### Tuning the strain normal to the plane of SrCa2As2 (P-3m1) by biaxial strain in the (0001) plane

Looking for the biaxial strain in the (0001) plane that gives SrCa2As2 (P-3m1) a strain normal to the plane of 1.328 % (within 0.300 %). Using r2SCAN in the unnamed code. We can compute at -2.4, -1.2, +1.2 and +2.4 % and at no other settings.

First run at +1.2 %: -1.345 %.

Value too low at this point. A crystal that is stretched in a plane usually gets thinner across it, so we try -1.2 % next. The run gives 1.285 %.

This meets the target of 1.328 %. Done after two runs.